There are 10 films that contain selenium to choose from, and the one wanted has an ionisation energy of 5.71 eV, to within 0.04 eV. Its ionisation energy is found by calculations with PBE in VASP 6.6.1, done for one candidate after another.

From previous calculations, the mean nearest-neighbour distance is known for all of the candidates. These values are collected in the table.

```
candidate       crystal structure    film  mean nearest-neighbour distance (Å)
InCuSe2(110)                I-42d   6.2 Å                                 2.44
CdSe(110)             zinc blende  11.0 Å                                 2.64
Cd5SeS4(11-20)                R3m   8.5 Å                                 2.52
ZnBeSe2(11-20)               P3m1   7.7 Å                                 2.26
GaCuSe2(110)                I-42d   6.0 Å                                 2.39
Pb5Se4S(010)                 Immm  12.4 Å                                 2.87
Te5Se(100)                     C2  17.5 Å                                 2.76
GaCuSeS(11-20)               P3m1   3.9 Å                                 2.29
ZnCdSe2(11-20)               P3m1   8.4 Å                                 2.49
MgSe(110)               rock salt   7.8 Å                                 2.58
```

For films that contain selenium, previous calculations suggest that a larger mean nearest-neighbour distance usually goes together with a smaller value of the ionisation energy. The search made use of this trend. For the first candidate, Cd5SeS4(11-20), the calculated ionisation energy is 5.94 eV. The result lies above the target, so CdSe(110) is tried next, as its mean nearest-neighbour distance is larger (2.64 Å). It gives 5.69 eV. The result is within the tolerance, which means this crystal is the answer, found after two runs.